The aim is to find the biaxial strain in the (001) plane that brings the band gap of AlIn4N5 (C2/m) to 0.577 eV, within 0.010 eV. Each run is a PBE+D3 calculation in CP2K 2026.2. The crystal structures had been relaxed with PBEsol before these calculations. For reference, the available settings are -2, -1, 0, +1 and +2 %, and no others.

We begin at 0 %, which gives 0.494 eV. The value is below the target, and a single run cannot tell the direction, so we try +2 % next. The result is 0.302 eV. A linear estimate based on the two most recent runs points to about -0.9 %. Running at the nearest setting, -1 %, gives 0.540 eV. The last step went the right way but not far enough, so the next run is at -2 %, further on. It gives 0.583 eV. The search is complete: -2 % gives 0.583 eV, within the tolerance.